# Reaching a target maximum zone-centre phonon frequency without LO shift in TiSiC2 (P6_3mc) by adjusting the strain along [0001] under uniaxial stress

For TiSiC2 (P6_3mc), the aim is a maximum zone-centre phonon frequency without LO shift of 799 cm⁻¹, within 4 cm⁻¹. The strain along [0001] under uniaxial stress is varied, and each setting is calculated with PBE in Quantum ESPRESSO 7.5. Runs can be carried out at -3, -1.5, 0, +1.5 and +3 %, and at no other setting.

Starting at 0 %, the calculation returns 784 cm⁻¹. Since the value is too low and one run gives no trend, a further run follows at -3 %. It gives 815 cm⁻¹. A linear estimate based on the two most recent runs gives about -1.5 %. The nearest setting available is -1.5 %, and the result there is 801 cm⁻¹. This meets the target of 799 cm⁻¹ within the tolerance. Three runs were needed in total.

The complete sequence of runs is given in the table that follows.

```
strain (%)	max. phonon at Γ, no LO shift (cm⁻¹)
0	784
-3	815
-1.5	801
```